Finding the strain along [100] under uniaxial stress that gives Zr2HfTiO8 (Cm) a chosen volume per atom

We look for the strain along [100] under uniaxial stress that brings the volume per atom of Zr2HfTiO8 (Cm) to 13.295 Å³, with a tolerance of 0.008 Å³, using PBEsol calculations in GPAW. The runs are restricted to -3.6, -2.4, -1.2 and 0 %, and no other settings can be used.

At 0 %, the first calculation gives 13.397 Å³. The current value is too high, and stretching a crystal usually gives it more volume. This points towards -1.2 %, where the result is 13.349 Å³. A straight line through the last two runs reaches the target at about -2.6 %. The nearest available setting is -2.4 %, which gives 13.293 Å³. This is within the tolerance, so the search stops here.